The question addressed was at what biaxial strain in the (001) plane the band gap of HfSi2GeO8 (Imm2) would be 5.00 eV, with a tolerance of 0.01 eV. It was answered by a series of GLLB-SC calculations in GPAW. Before these calculations, the structures were relaxed with PBEsol. No settings other than -2, -1, 0, +1 and +2 % could be used for the runs.

Starting at -2 %, the calculation gave a value of 5.23 eV. Because the opening run sat at an extreme of the range and its result exceeded the target, the search continued from the one side left open. Setting -1 % was tried next and yielded 5.17 eV. Drawing a straight line through the two most recent results gave an estimate of about +1.8 %. At +2 %, the nearest setting available, the value was 5.00 eV. This met the target of 5.00 eV within the tolerance, and no further runs were made.